# Which strain along [11-20] under uniaxial stress yields the wanted volume per atom in ErPt5 (P6/mmm)

The goal is the strain along [11-20] under uniaxial stress at which ErPt5 (P6/mmm) has a volume per atom of 17.59 Å³, to within 0.01 Å³. Each run uses PBEsol in VASP. Calculations can be done for -2.4, -1.6, -0.8 and 0 % and for no other setting.

The first setting tried is 0 %. It yields 17.72 Å³. The value so far is too high. Since stretching a crystal usually gives it more volume, the next setting is −0.8 %. It gives 17.65 Å³. A straight line through the last two results points to −1.49 %. The nearest setting we can use is −1.6 %. It gives 17.59 Å³. This meets the target, 17.59 Å³, within the tolerance. The search took three runs.